Among 8 crystals that contain scandium, I search for an elastic constant C11 of 394.0 GPa within 10.0 GPa, using PET-OMAD-S+D3(BJ) in UPET for one candidate after another.

Earlier calculations provide the volume per atom for each candidate, as follows.

\begin{tabular}{lrr}
\hline
candidate & structure & volume per atom (Å³) \\
\hline
YScGaN3 & P3m1 & 11.298 \\
ScAl2GaN4 & R-3m & 9.086 \\
ScBi2SbS6 & R3m & 22.479 \\
Y2ScGaN4 & R3m & 11.950 \\
Sc2GaIn2N5 & R3m & 11.105 \\
Sc2Al3GaN6 & P3m1 & 9.226 \\
ScInN2 & P3m1 & 14.463 \\
YSc2InN4 & I-4m2 & 12.042 \\
\hline
\end{tabular}

Earlier results for crystals that contain scandium show that those with a larger volume per atom mostly have a lower elastic constant C11. I used this to choose among the candidates. For YScGaN3, the first candidate, I get 349.3 GPa. Too low, so next comes Sc2Al3GaN6 with a smaller volume per atom of 9.226 Å³, giving 492.2 GPa. A straight line through the last two results puts the target at a volume per atom of about 10.650 Å³. Of the remaining candidates, Sc2GaIn2N5 comes nearest (11.105 Å³), and it gives 360.7 GPa. The search ends here with no match. Judging by what I have computed and by the rule I followed, the volume per atom should lie between 9.226 Å³ and 11.105 Å³. Among the candidates I have not yet tried, none lies there. Of all the crystals I did compute, Sc2GaIn2N5 came closest, with 360.7 GPa.